The question for TaNb2VO10 (Pm) is at which pressure its lattice parameter b reaches 3.774 Å, within 0.004 Å. We answer it with PET-MAD-S 1.6 calculations in UPET 0.3.1. We can run the calculations at 0, 4, 8 and 12 GPa and at no other settings.

Starting point: 12 GPa, which gives 3.696 Å.

So far the result is too low. We know that pressure usually shortens the lattice parameters, so that points to 4 GPa as the next setting. It gives 3.746 Å.

The straight line through the two most recent runs hits the target around -0.5 GPa. At 0 GPa, the nearest available setting, we get 3.775 Å.

The search ends here, since this is within the tolerance. Total: three runs.